At what biaxial strain in the (001) plane does the in-plane stress of CoNi4Si10 (Immm) reach −3.33 GPa, to within 0.70 GPa? We answer this with PBEsol calculations in VASP. Since calculations could be done at -2.4, -1.2, +1.2 and +2.4 % only, the question must be answered among these values.

A first calculation at +1.2 % yields 3.35 GPa.

With the value too high, the relevant fact is that more stretching needs more tensile stress. Accordingly the next run uses −2.4 %, giving −7.71 GPa.

Drawing a straight line through the last two results, we expect the target near −1.0 %. We therefore run at −1.2 %, the closest available setting, and obtain −3.73 GPa.

The result is therefore acceptable and no further runs are needed.